Among 13 crystals of three elements, which one comes to a band gap of 5.8 eV, within 0.2 eV? To find out, r2SCAN calculations are run in VASP 6.6.1, one crystal at a time. All structures used here come from an earlier relaxation with PBEsol. Below, the candidates are listed with their known mean atomic masses.

| candidate | structure | mean atomic mass (u) |
|---|---|---|
| NiRuSi2 | P2_1 | 54 |
| LiTaO3 | R-3c | 47 |
| GeSn2Pb3 | Imm2 | 155 |
| LaYO3 | Pnma | 55 |
| MgZn2Te3 | I-4m2 | 90 |
| Si3SnO8 | Pmmm | 28 |
| TiFe2Sn | Heusler | 70 |
| ScInO3 | R32 | 42 |
| SiGe2C | Cm | 46 |
| GaAlN2 | I-42d | 31 |
| Pb3P2O8 | C2 | 62 |
| CaSO4 | F-43m | 23 |
| Au8Sb3As | P4mm | 168 |

Among crystals of three elements, a higher mean atomic mass has mostly gone with a smaller band gap in earlier results. The search uses this to pick candidates. First calculated: SiGe2C, giving 0.0 eV. That is below the target, so the next candidate has a lower mean atomic mass: CaSO4, at 23 u. It gives 5.8 eV. The result is within the tolerance. This is the crystal we were searching for.